For Li4NiHg2Sn (R3m), we look for the strain along [0001] under uniaxial stress that brings the mean nearest-neighbour distance to 2.6385 Å, allowing a tolerance of 0.0008 Å. Each run is a calculation with PBEsol in VASP. The calculations are limited to a fixed set of settings, namely -0.8, 0, +0.8 and +1.6 %, and no values in between are available.

We begin at +0.8 % and obtain 2.6346 Å. The value so far is too low. Since stretching a crystal usually moves its atoms apart, the next setting should lie on the side this indicates, and so we take +1.6 %, which gives 2.6389 Å. With this the target of 2.6385 Å is reached within the tolerance, and the search ends after two runs.